The question is at which pressure the lattice parameter c of TiNbW2C4 (Pmm2) reaches 5.0685 Å, within 0.0060 Å. I answered it with SevenNet-l3i5 calculations in SevenNet. The choice is limited to 0, 5, 10 and 15 GPa, so any answer has to be one of those.

At 0 GPa the result is 5.1167 Å. At this point the result is too high. The physics helps here: pressure usually shortens the lattice parameters. So 10 GPa is the sensible next step, and it returns 5.0259 Å. From the last two results, a straight line hits the target at roughly 5.3 GPa. The nearest setting, 5 GPa, gives 5.0687 Å. That meets the target within the tolerance, and the search ends here.

The table below lists every run from above in the order it was carried out.

| pressure (GPa) | c (Å) |
|---|---|
| 0 | 5.1167 |
| 10 | 5.0259 |
| 5 | 5.0687 |